I look for the biaxial strain in the (110) plane at which the volume per atom of NaPb3 (P4/mmm) comes to 28.25 Å³, within 0.02 Å³, using PBEsol in VASP. My calculations cover -2.25, -1.5, -0.75 and 0 % and nothing else.

At 0 %, the first result is 28.48 Å³. Because stretching a crystal usually gives it more volume and the current value is too high, the next setting to try is -1.5 %. It gives 28.25 Å³. This falls within the tolerance, so I ended the search.